In this example we wanted to know at which biaxial strain in the (001) plane the mean nearest-neighbour distance of Li2O (antifluorite) reached 2.027 Å, within 0.002 Å. We answered this with r2SCAN+D3(BJ) calculations in GPAW. We restricted ourselves to 0, +1.2, +2.4 and +3.6 %, because no calculations could be carried out at any other setting.

As a starting point we chose 0 %. The result was 1.984 Å. At this point the value was too low. We knew that stretching a crystal usually moves its atoms apart, so we chose +2.4 % as the next setting, on the side that this pointed to. It gave 2.012 Å. The last two runs defined a straight line, which met the target at about +3.7 %. We chose +3.6 % as the nearest setting, and it gave 2.026 Å. That result fell within the tolerance of the target, and we ended the search after three runs.